Here is the question. At which biaxial strain in the (001) plane does the mean nearest-neighbour distance of ZnS (zinc blende) reach 2.313 Å, within 0.001 Å? We answer it with PET-OMAD-S calculations in UPET 0.3.1. There are runs at -1, 0, +1 and +2 %. Those are the only settings we can use.

The search begins at 0 %, which gives 2.320 Å.

Right now we are too high. From physics, stretching a crystal usually moves its atoms apart. So the next run should use -1 %. That run gives 2.314 Å.

This is close enough to 2.313 Å. We are done, after two runs.